# Finding the strain along [001] under uniaxial stress that gives ZrHfTiGeO8 (I-4) the wanted uniaxial stress

This entry tracks the search for the strain along [001] under uniaxial stress that brings the uniaxial stress of ZrHfTiGeO8 (I-4) to 2.1 GPa, within 0.4 GPa, using PET-MAD-S 1.6 calculations in UPET. Runs exist for -1.5, -0.75, +0.75 and +1.5 % and for no other settings.

We start at -0.75 %, which gives -2.1 GPa. So far the result is too low. We know that more stretching needs more tensile stress, so the search moves to +1.5 %. That run gives 4.0 GPa. From the last two runs, a linear estimate gives roughly +0.80 %. The next run is at +0.75 %, the nearest available, and gives 2.1 GPa. That is within the tolerance, so the search stops here.